## Selecting among crystals that contain titanium by longitudinal speed of sound

The aim is to identify one of 11 crystals that contain titanium with a longitudinal speed of sound of 5.884 km/s, accurate to 0.100 km/s, and PBEsol calculations in the unnamed plane-wave code are carried out candidate by candidate. For all candidates the mean atomic mass is available in advance, as the following table shows.

| candidate | structure | mean atomic mass (u) |
|---|---|---|
| TiAlRu | I4mm | 58.64 |
| TiWO5 | Pmn2_1 | 44.53 |
| Zr2TiNiSi4 | Pm | 50.17 |
| TiGa2Ag | P-6m2 | 73.80 |
| Ti2NbVN4 | Cmmm | 36.95 |
| TiWGe | P-62m | 101.45 |
| Ti2SnO6 | C2 | 34.49 |
| HfTi2N | Cmmm | 72.06 |
| Ti3AlN4 | P3m1 | 28.33 |
| TiAl3 | Pmm2 | 32.20 |
| Ti2VPt | Heusler | 85.44 |

Earlier results for crystals that contain titanium point to a common trend: where the mean atomic mass is higher, the longitudinal speed of sound is mostly lower. This relation guided the choice of candidates.

The search starts with Ti2VPt, for which the calculation gives 5.351 km/s. Too low a result leads next to HfTi2N, whose mean atomic mass of 72.06 u is lower, and the calculation gives 5.887 km/s. This crystal is therefore the one that was sought, and the search ended there.